Which of 9 crystals that contain indium has a phonon-limited resistivity at 300 K of 41 μΩ cm, within 1 μΩ cm? To answer this, we run PBEsol calculations in the unnamed code, one candidate at a time. Each candidate's Drude plasma energy is known from earlier calculations. The values are as follows.

```
candidate         Drude plasma energy (eV)
Y3InO (Pm-3m)                          3.9
V5In (Cmmm)                            3.3
InCuSn (R-3m)                          7.4
Li3In2 (R-3m)                          5.4
Ti3InC (Pm-3m)                         2.8
InAg5 (R32)                            7.4
InAg3 (P-3m1)                          8.2
InCuPd2 (P4/mmm)                       4.9
In3Ni2Cu (Cmmm)                        5.5
```

For crystals that contain indium, earlier results link a higher Drude plasma energy to a lower phonon-limited resistivity at 300 K in most cases, and this guides the choice.

We begin the search with InAg5. Its phonon-limited resistivity at 300 K comes out as 5 μΩ cm. Because the result is too low, we move to a lower Drude plasma energy and choose Ti3InC (2.8 eV). Its result is 40 μΩ cm. This ends the search: Ti3InC gives 40 μΩ cm, close enough to the target, after two runs.